We seek the thickness of a film with (110) faces at which CdS (zinc blende) has a band gap of 1.74 eV, to within 0.01 eV, and we use PBE in VASP 6.6.1 to find it. The setting must come from the list 6.3, 8.4, 10.5 and 12.6 Å, as these are the only values at which a run is possible.

We begin at 10.5 Å and obtain 1.55 eV. The value falls short of the target, and one point alone gives no direction. We therefore run at 12.6 Å and find 1.48 eV. The previous step moves away from the target. We therefore run at 8.4 Å, on the opposite side, and obtain 1.67 eV. The direction is correct, yet the step falls short. The next run, at 6.3 Å, lies further on and yields 1.75 eV. This meets the target 1.74 eV within the tolerance and ends the search after four runs.

The table below collects the runs just described and keeps the order in which they were carried out.

| thickness (Å) | band gap (eV) |
|---|---|
| 10.5 | 1.55 |
| 12.6 | 1.48 |
| 8.4 | 1.67 |
| 6.3 | 1.75 |